### Search over biaxial strain in the (0001) plane for a target band gap in MgZnO2 (P3m1)

The task is to find the biaxial strain in the (0001) plane at which the band gap of MgZnO2 (P3m1) reaches 3.098 eV, within 0.003 eV, using HSE06@PBE calculations in GPAW 26.7.0. All calculations start from structures previously relaxed with PBEsol. Runs are possible at -1.5, 0, +1.5 and +3 % only, so the answer has to be one of these settings.

The first run, at 0 %, gives 3.088 eV. A second run at +3 % is needed, because the value is too low and one point alone does not show the direction. It gives 3.001 eV. Moving the wrong way, the value drifted from the target, so the search turns to -1.5 %, which gives 3.103 eV. Since the target of 3.098 eV falls between the results for -1.5 % and 0 %, and no setting lies between these two, no run can meet the tolerance. Setting -1.5 % gives the closest value, 3.103 eV. Interpolating linearly, the target would be reached at about -1.0 %.